Question: at which strain along [100] under uniaxial stress does the density of YScIn2N4 (Pmm2) reach 6.64 g/cm³, within 0.01 g/cm³? Calculations with PBE in Quantum ESPRESSO are used to answer it. Runs are available only at -0.8, 0, +0.8 and +1.6 %.

The first run, at 0 %, gives 6.66 g/cm³. The value so far is too high. Since stretching a crystal usually lowers its density, the next run moves to +0.8 %, which gives 6.64 g/cm³. That is within tolerance of the target, so the search stops here.